For NiCuPd2Sn4 (C2/m), we look for the strain along [001] under uniaxial stress that gives a transverse strain of 0.463 %, accepting a deviation of 0.090 %. The runs are done with UPET at the PET-MAD-S 1.6 level. Each run must use one of the settings -2.4, -1.2, +1.2 and +2.4 %. Other settings are not available.

At −2.4 %, the first calculation gives 0.914 %. Known from physics: a crystal that is stretched in one direction usually shrinks across it. With the current value too high, the search moves to +1.2 % and obtains −0.496 %. The last two runs, joined by a straight line, point to roughly −1.2 %. At −1.2 %, the nearest setting available, the result is 0.449 %. Since this value is within the tolerance, we stop here, after three runs.